### Crystals of space group Cc: screening by effective electron mass

The effective electron mass of 12 crystals of space group Cc is calculated one by one with r2SCAN in VASP until one comes to 0.38 mₑ within 0.05 mₑ.

Known band gap of the candidates, from earlier calculations:

| candidate | band gap (eV) |
|---|---|
| In2S3 | 2.104 |
| Na3BSe2S | 2.631 |
| Si5GeP8 | 0.789 |
| SiGeSnS6 | 2.154 |
| Si3Ge3N8 | 4.006 |
| HfGeN2O | 3.901 |
| ZnCd3HgSe5 | 0.744 |
| ZrSiN2O | 3.811 |
| HfSnO4 | 4.450 |
| LiPSe2 | 1.124 |
| SiO2 | 6.338 |
| SnSeS | 1.941 |

Earlier results for crystals of space group Cc show that those with a larger band gap mostly have a larger effective electron mass. This trend guides the choice of candidates, and it applies only to crystals of space group Cc.

First candidate: ZrSiN2O, giving 2.28 mₑ. Above target, so a smaller band gap is needed. ZnCd3HgSe5, at 0.744 eV, gives 0.07 mₑ. A straight line through the last two results puts the target at a band gap of about 1.174 eV. LiPSe2 comes nearest among those left (1.124 eV) and gives 0.40 mₑ. This crystal is the one sought, and the search ends after three runs.